**Search for a given density among crystals of space group C222**

To find which of 11 crystals of space group C222 came to a density of 4.63 g/cm³, within 0.20 g/cm³, candidates were calculated singly in GPAW with PBE. The candidates are listed below with their known mean atomic mass.

```
candidate     mean atomic mass (u)
TiSi2O6                         22
TaMo2Si6                        60
Ti2NbMoSi8                      42
TiGe2O6                         32
AlGaIn4As2P4                    69
Ti2VMoSi8                       39
TiC2O6                          19
AlIn4SbAs6                      88
NiAuSn8                        121
Al8CuAg3                        50
Si2GeO6                         25
```

For crystals of space group C222, earlier results indicated that the density was mostly higher where the mean atomic mass was higher. This rule guided the search.

The calculation for Al8CuAg3, the starting candidate, gave 4.86 g/cm³. Since the value exceeded the target, the next candidate was Ti2NbMoSi8, with a lower mean atomic mass of 42 u. Its result was 4.97 g/cm³. For Ti2NbMoSi8, the result departed from the target in spite of its mean atomic mass, so the rule of thumb did not fully hold. To bring the value down, Ti2VMoSi8 was calculated next, its mean atomic mass being 39 u and thus lower. The result was 4.72 g/cm³. As this crystal met the target of 4.63 g/cm³, it was taken as the result of the search.